The target is a volume per atom of 35.2 Å³ for MgTe (P4_2/mnm), within 0.1 Å³. The setting to vary is the pressure. Each run uses r2SCAN in the unnamed code. The search is limited to the settings 0, 0.5, 1 and 1.5 GPa.

At 1.5 GPa, the first run yields 33.7 Å³.

The value so far is too low. We know that pressure lowers the volume per atom. The next setting is therefore 0.5 GPa. It gives 34.7 Å³.

A straight line through the last two runs reaches the target at about 0.00 GPa. The nearest available setting is 0 GPa. It gives 35.2 Å³.

35.2 Å³ is close enough to 35.2 Å³. The search ends at 0 GPa, after three runs.